The aim is to find, among 12 crystals of space group Pm, a crystal whose minimum direct gap is 2.37 eV to within 0.10 eV. Each candidate is calculated in turn with PBE+D3 using SIESTA 5.4.2.

From earlier calculations, the mean nearest-neighbour distance of each candidate is already known:

```json
[
  {"candidate": "RbNaH2O2", "mean nearest-neighbour distance (Å)": 1.4966},
  {"candidate": "Al8Te3Se3S2", "mean nearest-neighbour distance (Å)": 2.4902},
  {"candidate": "Ga3AlN4", "mean nearest-neighbour distance (Å)": 1.9306},
  {"candidate": "LaBrCl2", "mean nearest-neighbour distance (Å)": 2.9956},
  {"candidate": "CsNaH2O2", "mean nearest-neighbour distance (Å)": 1.5195},
  {"candidate": "MgZnO2", "mean nearest-neighbour distance (Å)": 1.9868},
  {"candidate": "Ga3In5Se5S3", "mean nearest-neighbour distance (Å)": 2.5343},
  {"candidate": "Cd3HgSeS3", "mean nearest-neighbour distance (Å)": 2.5572},
  {"candidate": "Zn3HgS4", "mean nearest-neighbour distance (Å)": 2.3660},
  {"candidate": "Ga8Te3Se3S2", "mean nearest-neighbour distance (Å)": 2.4939},
  {"candidate": "BiSb3Te2Se4", "mean nearest-neighbour distance (Å)": 2.9039},
  {"candidate": "KNaH2O2", "mean nearest-neighbour distance (Å)": 1.4680}
]
```

Since earlier results for crystals of space group Pm show that a larger mean nearest-neighbour distance mostly comes with a smaller minimum direct gap, that relation is used to decide which candidate to try. Al8Te3Se3S2 was calculated first and gives a minimum direct gap of 1.03 eV. The value falls short, so the next choice is Ga3AlN4, whose mean nearest-neighbour distance of 1.9306 Å is smaller. Its result is 2.34 eV. This crystal fits the requirement, so no further candidates need to be checked.